**Finding the strain along [100] under uniaxial stress that gives ScBN2 (C2/m) a set uniaxial stress**

The task is to set the strain along [100] under uniaxial stress so that the uniaxial stress of ScBN2 (C2/m) is 5.041 GPa, give or take 0.600 GPa. We use PET-OMat-S calculations in UPET. The runs are limited to -2, -1, +1 and +2 %.

At +2 %, the first run gives 6.551 GPa.

The value so far is too high. We know that more stretching needs more tensile stress. So the next run used -1 %. It gave -3.349 GPa.

Since the target is between the values at -1 % and +2 %, we run at +1 %. This gives 3.374 GPa.

+1 % and +2 % are neighbouring settings. Their results enclose the target of 5.041 GPa. Still, both miss the tolerance. The nearer result is for +2 %, at 6.551 GPa. A straight line between them meets the target at about +1.5 %.

The next table shows every run in the order it was done.

| strain (%) | uniaxial stress (GPa) |
|---|---|
| 2 | 6.551 |
| -1 | -3.349 |
| 1 | 3.374 |